We search 11 crystals of space group R3 for a formation energy of -0.58 eV/atom, within 0.10 eV/atom, and calculate the formation energy for one candidate at a time with MACE-MPA-0 in MACE 0.3.16.

The table below lists the mean nearest-neighbour distance for each candidate, taken from earlier calculations.

| candidate | mean nearest-neighbour distance (Å) |
|---|---|
| NaLiNb2O6 | 1.98 |
| Al2GaBiO6 | 1.96 |
| Al3Pd3PtGe | 2.59 |
| Ni4Si3Sn | 2.37 |
| LuY2ScO6 | 2.16 |
| Al3GaO6 | 1.88 |
| TiGa3O6 | 1.96 |
| Co3RuSi3Ge | 2.33 |
| LiAlSn2O6 | 1.99 |
| PdPt3Te5Se3 | 2.67 |
| Lu3GaO6 | 2.09 |

Among crystals of space group R3, a larger mean nearest-neighbour distance mostly goes with a higher formation energy, according to earlier results. This guides which candidate I pick next.

The search opens with NaLiNb2O6, which gives -2.60 eV/atom. This is below the target, so we pick a crystal with a larger mean nearest-neighbour distance next: Ni4Si3Sn, with a mean nearest-neighbour distance of 2.37 Å. It gives -0.27 eV/atom. A linear estimate from the last two results points to a mean nearest-neighbour distance of about 2.32 Å. Co3RuSi3Ge comes closest among those left, with 2.33 Å, and gives -0.51 eV/atom. That is close enough to -0.58 eV/atom, and the search ends with this crystal.